Search for the thickness of a film with (110) faces that gives AlP (zinc blende) the wanted minimum direct gap

The aim is to find the thickness of a film with (110) faces at which AlP (zinc blende) has a minimum direct gap of 1.821 eV (within 0.050 eV), using r2SCAN calculations carried out with VASP. Only the settings 5.8, 9.7, 13.5 and 17.4 Å were accessible in the calculations.

At 5.8 Å, the initial value is 0.819 eV. At the outermost setting the value already fell short of the target, which leaves settings on one side only. Of these, 13.5 Å is run next, with a result of 1.709 eV. Still short of the target, the search continues further on at 17.4 Å, where the result is 1.849 eV. Since this is within the tolerance, no further runs are needed, and the search is complete after three runs.